The mean nearest-neighbour distance of SiSn (rock salt) is to be brought to 2.68 Å, within 0.01 Å, by choice of the share of Sn replaced by Ge. Runs at several settings are calculated with PBE in the unnamed code. No settings other than 0, 25, 50, 75 and 100 % are accessible for the runs.

At 25 %, a value of 2.78 Å is found in the first run.

This lies above the target. To see which way to go, a second run is made at 75 %, which gives 2.68 Å. The result lies close enough to the target, and no further runs are needed. In total, two runs were made.